Finding the biaxial strain in the (11-20) plane at which Zr2SN2 (P-3m1) reaches a target strain normal to the plane

Target: a strain normal to the plane of -0.93 % (tolerance 0.20 %) for Zr2SN2 (P-3m1), to be reached by adjusting the biaxial strain in the (11-20) plane. Method PET-OMat-S+D3(BJ), code UPET. No settings other than -2.4, -1.2, +1.2 and +2.4 % can be run.

A first calculation at +2.4 % yields -1.80 %. The current value is too low. Since a crystal that is stretched in a plane usually gets thinner across it, the next run uses +1.2 %, which gives -0.94 %. This matches the target within tolerance. Two runs in total.